The search covers 13 crystals of space group Imm2 and looks for a shear modulus of 49.70 GPa within 4.00 GPa. Each candidate is calculated in turn with MACE-MPA-0 in MACE.

The following volumes per atom come from earlier calculations on the candidates.

```
candidate   volume per atom (Å³)
AlGa4As5                   23.58
ZnCd4Te5                   35.26
Fe2CoNi2                   11.35
Si2GeSnC2                  15.24
HfTiNbN3                   10.82
Si9C                       18.20
Al4InSbAs4                 25.69
Ta2AlRhO8                  11.11
TaVWC3                     10.28
MgZn2Hg2S5                 23.34
Mn2CdSe2S                  26.38
In3SbPN                    25.06
CoNi3Rh                    11.76
```

Within crystals of space group Imm2, candidates with a larger volume per atom have mostly shown a lower shear modulus in earlier results, which directs the selection.

1. First, Fe2CoNi2 is calculated. Its shear modulus is 75.73 GPa.
2. This is too high, so the next candidate has a larger volume per atom: Si2GeSnC2, with 15.24 Å³. It gives 48.72 GPa.

With this crystal the target 49.70 GPa is met, and the search ends after two runs.